For PbSe (rock salt), the biaxial strain in the (110) plane was sought at which the in-plane stress equalled -3.5 GPa to within 0.3 GPa. The in-plane stress was calculated with HSE12 using the unnamed plane-wave code. Only the settings -2.4, -1.2, +1.2 and +2.4 % were accessible to the calculations.

The search began at +1.2 %, where the result was 1.1 GPa.

The current value was too high, and because more stretching needs more tensile stress, the search turned to the side this implied. At -2.4 % the result was -3.4 GPa.

The run at -2.4 % gave -3.4 GPa, which met the target of -3.5 GPa, so the search concluded after two runs.